This search looked for the thickness of a film with (010) faces that gave MgSiN2 (Pna2_1) an electron affinity of 2.84 eV, within 0.01 eV. The electron affinity was calculated with LDA, using SIESTA. The atomic positions and cell shapes came from an earlier relaxation with PBE. We were able to run the calculations at 6.5, 9.7, 13 and 16.2 Å and at no other settings.

The first run, at 16.2 Å, gave 2.54 eV.

Since the first run had been at the end of the available settings and its value was too low, the remaining candidates all lay on one side. Running 13 Å next gave 2.58 eV.

The direction was right but the step was too small. A run further on, at 9.7 Å, gave 2.67 eV.

The change went the right way but fell short of the target, so I went further, to 6.5 Å. It gave 2.84 eV.

Since this lay within the tolerance, no further runs were needed, and four runs had been made in total.